### The biaxial strain in the (001) plane at which Sr3Ru2O7 (I4/mmm) attains a given maximum atomic spin moment

Calculations with PBEsol in VASP serve to find the biaxial strain in the (001) plane at which the maximum atomic spin moment of Sr3Ru2O7 (I4/mmm) equals 0.65 μB within 0.03 μB. No settings other than -2.4, -1.6, -0.8 and 0 % were accessible to the calculations.

The initial run at 0 % yields 1.17 μB. The value from the first run, made at an extreme setting, exceeds the target. With the search thus confined to one side, -0.8 % follows and gives 0.70 μB. The direction was right but the step too small, so -2.4 % is tried next, giving 0.44 μB. The target lies between the results at -2.4 % and -0.8 %, so the next run is at -1.6 %, between them. It gives 0.57 μB. Between the neighbouring settings -1.6 % and -0.8 % the value passes through the target of 0.65 μB, but neither result is within the tolerance. Of the two, -0.8 % comes closest, with 0.70 μB. Interpolating linearly, the target would be reached near -1.11 %.